For HfSnSe4 (P4/mmm), the pressure is sought at which the lattice parameter a comes to 4.6191 Å (within 0.0040 Å). Calculations with PBE in GPAW were used for this. Only a fixed set of settings can be used for the runs, namely 0, 1, 2 and 4 GPa.

The first run, at 2 GPa, gives 4.6022 Å. The value so far is too low. Since pressure usually shortens the lattice parameters, the next run uses 0 GPa, which gives 4.6403 Å. A straight line through the last two runs reaches the target at about 1.1 GPa. The nearest available setting is 1 GPa, which gives 4.6214 Å. The result is close enough to the target of 4.6191 Å, and three runs were needed in total.